## Search for a prescribed electron affinity among films that contain phosphorus

Which of 9 films that contain phosphorus has an electron affinity of 3.98 eV, within 0.09 eV? We calculate the electron affinity one candidate at a time with HISS in the unnamed plane-wave code. Before these calculations, each structure was relaxed with HSE06.

Each candidate's band gap, taken from earlier calculations, is listed in the table.

| candidate | crystal structure | film | band gap (eV) |
|---|---|---|---|
| MgZn2P2(11-20) | P-3m1 | 9.8 Å | 1.524 |
| ZnAlPS(11-20) | R3m | 9.6 Å | 2.873 |
| InHgPSe(11-20) | R3m | 8.4 Å | 1.996 |
| Al2Ga3SbP4(11-20) | R3m | 5.9 Å | 0.924 |
| In4AsP3(11-20) | P3m1 | 4.2 Å | 2.860 |
| Ca2PN3(001) | Cmce | 5.6 Å | 3.630 |
| ZnP2(100) | Pna2_1 | 18.4 Å | 2.444 |
| Ba2CuP2O8(001) | C2/m | 13.2 Å | 4.722 |
| Sr2ZnAsP(110) | Cmc2_1 | 4.1 Å | 1.776 |

Guided by earlier results, in which films that contain phosphorus with a larger band gap mostly show a smaller electron affinity, the search proceeds accordingly. We start with ZnP2(100), whose electron affinity comes out as 3.20 eV. The value is too low. MgZn2P2(11-20), with a smaller band gap (1.524 eV), gives 3.60 eV. To raise the result, the next candidate has a smaller band gap: Al2Ga3SbP4(11-20) at 0.924 eV, yielding 4.79 eV. No untried candidate has a band gap between 0.924 eV and 1.524 eV, the interval implied by the results so far and by the rule guiding the search. The search therefore ends without a match. The closest result is 3.60 eV, for MgZn2P2(11-20).